We look for a crystal among 12 crystals of space group Pm that contain sulfur whose effective electron mass is 0.40 mₑ, to within 0.02 mₑ. Each candidate is calculated in turn with PBEsol, using GPAW. Earlier calculations provide the band gap for every candidate, as summarised below.

```
candidate      band gap (eV)
MgZn4Hg3S8               0.7
Cs4Hg2Te3S               1.7
Zn4SeS3                  1.8
La8Se3S3N4               0.9
GaInSeS                  0.8
In4TeSeS2                0.5
Mg3CdHgSe4S              0.7
BaCdC2S2N2Cl2            2.5
Zn4TeSeS2                0.6
ZnCd3S4                  1.1
CdZnS2                   1.2
La8SeS7O4                1.9
```

Since earlier results for crystals of space group Pm that contain sulfur show that a larger band gap mostly goes with a larger effective electron mass, the band gap serves as a guide in this search.

For La8SeS7O4, the first crystal calculated, the result is 0.66 mₑ.

This is too high, so a crystal with a smaller band gap is next: CdZnS2, whose band gap is 1.2 eV. It gives 0.14 mₑ.

Following a straight line through the last two results, the target should lie near a band gap of 1.5 eV. The closest remaining candidate, Cs4Hg2Te3S at 1.7 eV, gives 0.41 mₑ.

Cs4Hg2Te3S meets the target with 0.41 mₑ.